# Finding a crystal with a chosen maximum zone-centre phonon frequency without LO shift among crystals that contain sodium

Which of these 14 crystals that contain sodium has a maximum zone-centre phonon frequency without LO shift of 434.6 cm⁻¹, within 30.0 cm⁻¹? We calculate the maximum zone-centre phonon frequency without LO shift with PBEsol in the unnamed plane-wave code, one candidate at a time. For each candidate, the mean nearest-neighbour distance is known from previous calculations. We list these values first.

| candidate | structure | mean nearest-neighbour distance (Å) |
|---|---|---|
| NaH | rock salt | 2.396 |
| NaLiCu2S2 | Immm | 2.269 |
| KNa2AsO4 | I-42m | 1.990 |
| Na4HgAs2 | R-3m | 2.771 |
| NaGaSnS4 | I-4 | 2.371 |
| NaIn2 | cubic Laves | 3.239 |
| NaRuO2 | R-3m | 2.141 |
| NaBF4 | Cmcm | 1.558 |
| NaMgGaO3 | C2/c | 1.934 |
| KNaTa2S6 | P4/mmm | 2.593 |
| Na2IF | R-3m | 2.700 |
| NaLiAl2O4 | C222_1 | 1.849 |
| Na3Y2ScO6 | C2/m | 2.240 |
| Na6CdCl8 | Fm-3m | 2.720 |

Among crystals that contain sodium, a larger mean nearest-neighbour distance has mostly gone with a lower maximum zone-centre phonon frequency without LO shift in earlier results. This tells us where to look first.

For NaH, our first candidate, the calculation gives 519.7 cm⁻¹. The result is above the target, so the next candidate should have a larger mean nearest-neighbour distance. We take KNaTa2S6, whose mean nearest-neighbour distance is 2.593 Å, and get 440.3 cm⁻¹. This result agrees with 434.6 cm⁻¹ within the tolerance, and the search ends with this crystal after two runs.